Which of 15 crystals of space group Pm that contain germanium has a lattice parameter b of 3.470 Å, to within 0.040 Å? We calculate the lattice parameter b one candidate at a time with PBE in the unnamed plane-wave code.

For guidance, the table below gives the known mean atomic mass of each candidate.

<table>
<tr><th>candidate</th><th>mean atomic mass (u)</th></tr>
<tr><td>SiGe5P8</td><td>46</td></tr>
<tr><td>PtRu3SiGe3</td><td>93</td></tr>
<tr><td>NiRuSiGe</td><td>65</td></tr>
<tr><td>Zr4Pd3PtGe4</td><td>97</td></tr>
<tr><td>SiGe2SnO8</td><td>35</td></tr>
<tr><td>Mg3CdGe4O8</td><td>38</td></tr>
<tr><td>PtGe3Te2SeS</td><td>97</td></tr>
<tr><td>Ni7IrSi6Ge2</td><td>57</td></tr>
<tr><td>Co3Ni5Si3Ge5</td><td>57</td></tr>
<tr><td>Ni3PtSiGe3</td><td>77</td></tr>
<tr><td>CdCu3Ge4O8</td><td>45</td></tr>
<tr><td>Ni3Pt5Si7Ge</td><td>89</td></tr>
<tr><td>Co3IrSiGe</td><td>78</td></tr>
<tr><td>Ni2Pd2Si3Ge</td><td>61</td></tr>
<tr><td>Pd8Si7Ge</td><td>70</td></tr>
</table>

Earlier work on crystals of space group Pm that contain germanium shows that their lattice parameters b mostly grow with their mean atomic masses, so the mean atomic mass of a candidate is a fair guide to its lattice parameter b.

The first candidate is Ni2Pd2Si3Ge, and its lattice parameter b comes out as 3.381 Å.

The result is below the target. Next is NiRuSiGe, with a higher mean atomic mass of 65 u, which gives 3.118 Å.

The rule of thumb fails for NiRuSiGe, whose result lies further from the target. So the mean atomic mass is only part of the story, and we go on. We need a higher value, so we choose Ni3Pt5Si7Ge with its higher mean atomic mass of 89 u. It gives 3.553 Å.

A straight line through the last two points reaches the target at a mean atomic mass near 84 u. The best match left is Co3IrSiGe, with a mean atomic mass of 78 u, which gives 3.824 Å.

The result for Co3IrSiGe moved away from the target, against the rule of thumb. So the mean atomic mass is not all that counts. We continue the search. We need a lower value, so we choose Pd8Si7Ge with its lower mean atomic mass of 70 u. It gives 3.451 Å.

The search ends here, since this crystal is the one sought.